Adjusting pressure to reach a target mean nearest-neighbour distance in Ni3Sn2Bi2 (Cm)

At which pressure does the mean nearest-neighbour distance of Ni3Sn2Bi2 (Cm) come to 2.58 Å, to within 0.01 Å? This question is addressed through PBEsol calculations carried out in VASP 6.6.1. The available settings are limited to 0, 3, 6 and 9 GPa, and calculations at intermediate values are not possible.

The initial run was made at 0 GPa and produced 2.62 Å. Because pressure usually brings the atoms closer together, a value that is too high indicates which side of the range to pursue. The run at 3 GPa was chosen on that basis and yields 2.60 Å. A straight line through the last two runs reaches the target at about 6.0 GPa. The nearest available setting is 6 GPa, which gave 2.58 Å. This lies within the tolerance of the target, and the search is concluded after three runs.